Search over biaxial strain in the (010) plane for a target mean nearest-neighbour distance in Ga2B3N5 (Cm)

The aim is to find the biaxial strain in the (010) plane that brings the mean nearest-neighbour distance of Ga2B3N5 (Cm) to 1.625 Å, within 0.002 Å. We answer this with HSE06 in VASP. The available settings are limited to -1.5, -0.75, 0, +0.75 and +1.5 %.

The first run, at 0 %, gives 1.634 Å.
The current value is too high. Since stretching a crystal usually moves its atoms apart, the next run uses −1.5 % and gives 1.617 Å.
From a straight line through the two most recent runs, the target lies at roughly −0.79 %. At −0.75 %, the closest available setting, we find 1.625 Å.
The search therefore ends after three runs, since the result falls within the tolerance.

We summarize all of these runs in the table below, listed in the order in which they ran.

| strain (%) | mean nearest-neighbour distance (Å) |
|---|---|
| 0 | 1.634 |
| −1.5 | 1.617 |
| −0.75 | 1.625 |